For MgZnH4O4 (P2/m), which biaxial strain in the (100) plane gives a strain normal to the plane of −0.922 % within 0.100 %? Calculations with PBE+D3(BJ) in VASP decide. Given: calculations can be carried out at -2.4, -1.2, +1.2 and +2.4 % and at no intermediate or further setting.

First run, at −1.2 %: 0.614 %.

It is known that a crystal that is stretched in a plane usually gets thinner across it. With the value too high, the search moves to +1.2 %, which gives −0.615 %.

The last step went the right way but not far enough, so +2.4 %, further on, is next. It gives −1.222 %.

Search ended without a match. Adjacent settings +1.2 % and +2.4 % bracket −0.922 %, yet neither is within the tolerance. The nearer result is that of +2.4 %, −1.222 %. By linear interpolation, the target would be reached at about +1.8 %.